Goal: find the thickness of a film with (001) faces that gives AlNi (P2_13) a mean nearest-neighbour distance of 2.380 Å, to within 0.002 Å. Method: PBE in CP2K. Runs are possible only at 4.6, 6.9, 9.3 and 11.6 Å.

First run: 9.3 Å. Result: 2.412 Å. The result lies above the target. To see which way to move, we run at 11.6 Å. The value there is 2.416 Å. The change was in the wrong direction. We switch sides and run at 4.6 Å. It gives 2.379 Å. The result lies within the tolerance, so the search is over.